This section searches for the share of As replaced by P that gives Ga2SbAs (P3m1) a lattice parameter c of 6.819 Å, within 0.008 Å, using r2SCAN in the unnamed plane-wave code. Runs are limited to 0, 33.3, 66.7 and 100 %, and no other setting can be chosen.

The search begins with a run at 66.7 %, which gives 6.798 Å.
This is below the target, and one run does not show which way to go, so a second run is made at 0 %. It gives 6.875 Å.
From a straight line through the last two points, the target should lie near 49 %. The nearest setting we can use is 33.3 %, and it gives 6.836 Å.
No available setting meets the tolerance. The neighbouring settings 33.3 % and 66.7 % bracket the target of 6.819 Å, yet both miss it. Of these, 33.3 % comes closest with 6.836 Å. Interpolating linearly between their results puts the target at about 48 %.

Here is the full list of runs, kept in the same order as they were made.

| share replaced (%) | c (Å) |
|---|---|
| 66.7 | 6.798 |
| 0 | 6.875 |
| 33.3 | 6.836 |